The aim here is to find the biaxial strain in its plane at which Sn4TeSe3 (single layer) has a minimum direct gap of 1.581 eV, give or take 0.009 eV. Each run uses HSE06 in VASP 6.6.1. The available settings are limited to 0, +0.75, +1.5 and +2.25 %.

We start at 0 %, which gives 1.464 eV.
Run one used an extreme setting, and its value was too low. That leaves settings on one side only, and +1.5 % comes next, giving 1.586 eV.
This result is within tolerance, and the search is done.